A search over share of In replaced by Al for a target formation energy in GaIn3As2N2 (Cmm2)

The question is at which share of In replaced by Al the formation energy of GaIn3As2N2 (Cmm2) reaches −0.0832 eV/atom, within 0.0300 eV/atom. We answer it with PBE calculations in VASP. Keep in mind that calculations are possible at 0, 33.3, 66.7 and 100 % and at no other settings.

The first run, at 100 %, gives −0.4540 eV/atom. We started at the edge of the range of settings, and the value obtained there falls short of the target. This leaves only one side open. The second step therefore takes 66.7 %, and the calculation returns −0.2742 eV/atom. From a linear estimate through the two most recent runs, the target should lie at about 31 %. The next run is at 33.3 %, the nearest available setting, and gives −0.0946 eV/atom. This lies within the tolerance around the target of −0.0832 eV/atom, so the search ends after three runs.